## LaTaPb2O6 (C2/m): choice of biaxial strain in the (001) plane for a target density

Question: which biaxial strain in the (001) plane brings the density of LaTaPb2O6 (C2/m) to 8.946 g/cm³, within 0.010 g/cm³? Method: PBEsol in VASP. The choice of setting is limited to -2.4, -1.2, 0, +1.2 and +2.4 %.

At 0 %, the first result is 9.036 g/cm³. A value that is too high calls for a change of setting. It is known that stretching a crystal usually lowers its density. This points to +2.4 %. With +2.4 %, the value is 8.943 g/cm³. The search ends here, after two runs. The result is within the tolerance. Interpolating between runs gives about +2.32 % for exactly 8.946 g/cm³.